We search 8 crystals that contain oxygen for a maximum zone-centre phonon frequency without LO shift of 912.34 cm⁻¹, allowing a tolerance of 20.00 cm⁻¹. Each candidate is treated individually with SIESTA 5.4.2 at the AM05 level. For every candidate, the mean atomic mass is available beforehand and is summarized in the table.

```
candidate         structure  mean atomic mass (u)
Ga2SeO2              I4/mmm                    50
Na3AgO2                R-3m                    35
RbBiO2                 C2/c                    82
Li2TaSbO6               R-3                    41
NaBiO2                 C2/c                    66
HfPbO3     cubic perovskite                    87
LaAgSO               P4/nmm                    74
SiCO4                 F-43m                    17
```

Among crystals that contain oxygen, previous calculations indicate that a higher mean atomic mass generally accompanies a lower maximum zone-centre phonon frequency without LO shift, and the selection is made accordingly.

Calculation of the maximum zone-centre phonon frequency without LO shift of NaBiO2, the first candidate, gives 368.47 cm⁻¹. The result being too low, the search proceeds to SiCO4, whose mean atomic mass of 17 u is lower. It returns 1288.28 cm⁻¹. A straight line through the last two results places the target at a mean atomic mass of about 37 u. Among the remaining candidates, Na3AgO2 (35 u) comes closest and gives 496.01 cm⁻¹. The search thus closes without a result. Within the framework of the guiding rule, the results indicate that the wanted crystal should have a mean atomic mass from 17 u to 35 u, a range that contains none of the untried candidates. The closest result, obtained for SiCO4, was 1288.28 cm⁻¹.